We search 11 crystals that contain gallium for a maximum zone-centre phonon frequency without LO shift of 303 cm⁻¹ within 20 cm⁻¹, running r2SCAN in the unnamed code for one candidate after another. The table lists the mean nearest-neighbour distance of each candidate, taken from earlier calculations.

| candidate | mean nearest-neighbour distance (Å) |
|---|---|
| Al2Ga3Sb5 (R3m) | 2.6598 |
| LiGaSe2 (I-42d) | 2.4472 |
| Al5GaSb6 (P3m1) | 2.6698 |
| ZnGaAu (half-Heusler) | 2.6166 |
| GaIn3Sb2P2 (Cmm2) | 2.5550 |
| AlGaInAs3 (Cm) | 2.4813 |
| Ga3CuP2Te2 (P-4m2) | 2.4480 |
| AlGaInN3 (P3m1) | 1.9481 |
| Al3Ga2InAs6 (P3m1) | 2.4733 |
| GaIn3Sb4 (R3m) | 2.7683 |
| GaInB2N4 (P3m1) | 1.6778 |

Among crystals that contain gallium, a larger mean nearest-neighbour distance has mostly gone with a lower maximum zone-centre phonon frequency without LO shift in earlier results. The search uses this to pick candidates.

1. We start with LiGaSe2. Its maximum zone-centre phonon frequency without LO shift comes out as 340 cm⁻¹.
2. That is too high, so a crystal with a larger mean nearest-neighbour distance comes next: AlGaInAs3, with a mean nearest-neighbour distance of 2.4813 Å. It gives 352 cm⁻¹.
3. AlGaInAs3 goes against the rule of thumb: its result is further from the target, so other factors besides the mean nearest-neighbour distance matter. Since the value is too high, we choose GaIn3Sb2P2, whose mean nearest-neighbour distance is larger at 2.5550 Å. The result is 298 cm⁻¹.

With this result, the sought crystal is found and the search is complete.